### Selection of a crystal with a given mean nearest-neighbour distance from crystals that contain scandium

Target: mean nearest-neighbour distance of 2.1718 Å, tolerance 0.0300 Å. Candidates: 14 crystals that contain scandium. Method: PBEsol. Program: VASP 6.6.1. Calculations are made one candidate at a time. The following table gives the mean atomic mass of every candidate, which is available in advance.

```
candidate	structure	mean atomic mass (u)
K2ScTlBr6	Fm-3m	81
LaScTi2O6	Cm	38
Sc3GeSn	Pm-3m	65
ScAl3N4	Cm	23
Y2ScGaN4	P2/m	44
Sc2TiAlO6	P4/mmm	26
YScGa2N4	P-42m	41
ScBN2	Pmn2_1	21
YSc2AlN4	Cmme	33
YSc4GaN6	Cm	35
LuScInN3	Imm2	63
ScAl8Co4	I4/mmm	38
ScNi2Ge2	I4/mmm	62
ScAl2BiO6	R32	40
```

In earlier results for crystals that contain scandium, crystals with a higher mean atomic mass mostly also had a larger mean nearest-neighbour distance, and this is used to direct the search.

The search begins with ScAl8Co4, which gives 2.5059 Å.

The value is too high. ScBN2, with its lower mean atomic mass of 21 u, is calculated next and yields 1.6511 Å.

From a linear estimate, the target corresponds to a mean atomic mass near 31 u. YSc2AlN4, with 33 u, is the nearest remaining choice and gives 2.1982 Å.

The search is complete: the crystal sought has been identified after three runs.